**Determination of the biaxial strain in the (11-20) plane that yields a target Fermi velocity in AuSn (NiAs type)**

The aim is to identify the biaxial strain in the (11-20) plane for which AuSn (NiAs type) exhibits a Fermi velocity of 10.99 ×10⁵ m/s within 0.03 ×10⁵ m/s. The calculations employ PBE as implemented in Quantum ESPRESSO. In the present work, only the settings 0, +1, +2 and +3 % were accessible to calculation.

A first calculation is made at 0 %, giving 11.26 ×10⁵ m/s. A result that is too high at the outermost setting leaves only one direction open. The subsequent run therefore used +2 %, for which the value was 10.98 ×10⁵ m/s. The result agrees with the target of 10.99 ×10⁵ m/s within the tolerance, which concludes the search. The interpolated setting for exactly 10.99 ×10⁵ m/s is approximately +1.93 %.